Finding the biaxial strain in the (001) plane that gives GeC (zinc blende) the volume per atom I want

The aim is to locate the biaxial strain in the (001) plane for which the volume per atom of GeC (zinc blende) comes to 12.01 Å³ within 0.03 Å³, using revPBE+D3(BJ) in CP2K 2026.2. Keep in mind that the available settings are limited to -2, -1, 0, +1 and +2 %.

The first run, at -2 %, gives 11.52 Å³. Because stretching a crystal usually gives it more volume, a result that is too low points toward -1 %. Running that setting gives 11.68 Å³. From a straight line through the last two runs, the target should be met at around +1.1 %. The closest setting is +1 %, and it gives 12.00 Å³. That is within the tolerance of the target, so the search stops here.